I looked for the share of Se replaced by Te at which the transverse speed of sound of MgSe (rock salt) comes to 3.33 km/s, within 0.03 km/s, using HSE12 in the unnamed code. Settings other than 0, 16.7, 66.7, 83.3 and 100 % cannot be run.

Starting at 100 % gives 2.65 km/s.

With the first run at the limit of the range giving a value that was too low, every remaining setting lies on one side of it. Next in line was 83.3 %, which gave 2.72 km/s.

Since the last step helped but not enough, the next setting is 16.7 %, which gives 3.14 km/s.

Still short of the target in the right direction. A run at 0 %, further on, gives 3.31 km/s.

That is close enough to 3.33 km/s, so no further runs are needed.